The aim is to find the pressure at which the volume per atom of Al2AsP (R3m) reaches 20.352 Å³, to within 0.070 Å³. This is determined from calculations with r2SCAN in GPAW. The settings open to calculation are limited to 0, 1.5, 3 and 6 GPa.

At 0 GPa, the first calculation gives 21.728 Å³. At this stage the result is too high. It is known that pressure lowers the volume per atom, so the search moved to 1.5 GPa, which gave 21.354 Å³. A straight line through the last two runs reaches the target at about 5.5 GPa. The nearest available setting is 6 GPa, which gives 20.395 Å³. As this is within the tolerance around the target, the search ends.